Searching among silver-doped crystals for a given substitution energy

We search 15 silver-doped crystals for a substitution energy of 3.91 eV, within 0.30 eV, calculating one candidate at a time with PBEsol in VASP.

Earlier calculations provide the distance to the site's neighbours for each of the candidates, which we collect in the table below.

```
candidate   crystal structure                      defect  mean distance to neighbours (Å)
RbNaH2O2                   Pm  Ag-doped, cell of 36 atoms                            2.158
Mg3Zn5O8                 P3m1  Ag-doped, cell of 48 atoms                            2.213
NaI                 rock salt  Ag-doped, cell of 32 atoms                            3.066
ZnAl                  WC type  Ag-doped, cell of 36 atoms                            2.807
Mg3ZnS4                 Pm-3m  Ag-doped, cell of 32 atoms                            2.666
NiPtSi2                  P4mm  Ag-doped, cell of 32 atoms                            2.567
Mg3ZnO4                  Cmmm  Ag-doped, cell of 32 atoms                            2.244
MgScGaO4                  R3m  Ag-doped, cell of 28 atoms                            2.172
Pd2Si            antifluorite  Ag-doped, cell of 24 atoms                            2.518
In2Au2SnSb               Pmm2  Ag-doped, cell of 24 atoms                            3.100
Li                        hcp  Ag-doped, cell of 72 atoms                            2.905
CoNiSn4                P4/mmm  Ag-doped, cell of 24 atoms                            2.802
MgO                 rock salt  Ag-doped, cell of 32 atoms                            2.234
CsCdBr3              P6_3/mmc  Ag-doped, cell of 30 atoms                            2.750
LiMg7                   P-6m2  Ag-doped, cell of 24 atoms                            3.056
```

Earlier results for silver-doped crystals show that those with a larger distance to the site's neighbours mostly have a lower substitution energy, and we use this to guide the choice of the next candidate.

For the first candidate, Ag-doped CoNiSn4, the calculation gives 1.11 eV. As this falls short, the next choice is Ag-doped Mg3ZnO4, whose distance to the site's neighbours of 2.244 Å is smaller, and its result is 3.77 eV. For Ag-doped Mg3ZnO4 we obtain 3.77 eV, close enough to 3.91 eV, so the search is complete after two runs.